### Selecting from crystals of the CsCl type by density

Using PBE in VASP 6.6.1, we calculate the density of one candidate after another from 13 crystals of the CsCl type until one comes within 0.40 g/cm³ of 19.76 g/cm³. As a guide, the table below shows the mean atomic mass of each candidate, known beforehand.

| candidate | mean atomic mass (u) |
|---|---|
| SrTl | 146.00 |
| LiSc | 25.95 |
| CsOs | 161.57 |
| ScPt | 120.02 |
| LuSc | 109.96 |
| MgRh | 63.61 |
| ReW | 185.03 |
| MgBe | 16.66 |
| SbS | 76.91 |
| SrB | 49.22 |
| HgH | 100.80 |
| CaTl | 122.23 |
| MgTl | 114.34 |

Within crystals of the CsCl type, earlier calculations suggest that a higher mean atomic mass usually comes with a higher density. That tendency guides which candidate is tried next.

1. The first candidate is MgTl, whose density comes out as 7.56 g/cm³.
2. As the result lies below the target, the next choice is ReW, with a higher mean atomic mass of 185.03 u. It gives 19.72 g/cm³.

The result fits the target, so this is the crystal in question. In all, two runs were made.